### Matching a target density of states near the Fermi level among crystals that contain oxygen

Among 10 crystals that contain oxygen, we look for a crystal whose density of states near the Fermi level equals 0.129 states/eV per atom within 0.010 states/eV per atom. Each candidate is calculated in turn with optB88-vdW in VASP. Before these calculations, the crystal structures are relaxed with r2SCAN.

The table collects the mean atomic mass of the candidates, which we know before starting.

```json
[
  {"candidate": "MgHg3O4 (Cmmm)", "mean atomic mass (u)": 86},
  {"candidate": "Ba2TiTaO6 (Fm-3m)", "mean atomic mass (u)": 60},
  {"candidate": "SrHfTi2O6 (P4/mmm)", "mean atomic mass (u)": 46},
  {"candidate": "SrCu2O3 (Cmmm)", "mean atomic mass (u)": 44},
  {"candidate": "TaRuPb2O6 (P4/mmm)", "mean atomic mass (u)": 79},
  {"candidate": "Sr2CuWO6 (I4/m)", "mean atomic mass (u)": 52},
  {"candidate": "SrRuO3 (I4/mcm)", "mean atomic mass (u)": 47},
  {"candidate": "HfRuPb2O6 (P4/mmm)", "mean atomic mass (u)": 79},
  {"candidate": "ScRuBi2O6 (P4/mmm)", "mean atomic mass (u)": 66},
  {"candidate": "LaFeO3 (R-3c)", "mean atomic mass (u)": 49}
]
```

The choice follows a trend from earlier results for crystals that contain oxygen: those with a higher mean atomic mass mostly show a lower density of states near the Fermi level.

For TaRuPb2O6, the first candidate, we obtain a density of states near the Fermi level of 0.288 states/eV per atom. This is too high, so we turn to a crystal with a higher mean atomic mass: MgHg3O4, with 86 u, gives 0.126 states/eV per atom. This crystal therefore matches the target of 0.129 states/eV per atom, and the search stops after two runs.